## Fe2Ni (CdI2 type): adjusting the biaxial strain in the (11-20) plane to set the density

Runs with PET-OMat-S in UPET were used to locate the biaxial strain in the (11-20) plane at which the density of Fe2Ni (CdI2 type) equals 8.28 g/cm³ to within 0.02 g/cm³. Runs are restricted to the following settings: -3, -2, -1 and 0 %.

The first run, at -3 %, gives 8.64 g/cm³. So far the value is too high. The next setting follows from the fact that stretching a crystal usually lowers its density, which points to -2 %. Its result is 8.50 g/cm³. Linearly, the last two runs point to about -0.4 %. The nearest setting is 0 %, and the calculation there gives 8.28 g/cm³. This is close enough to 8.28 g/cm³, and the search ends after three runs.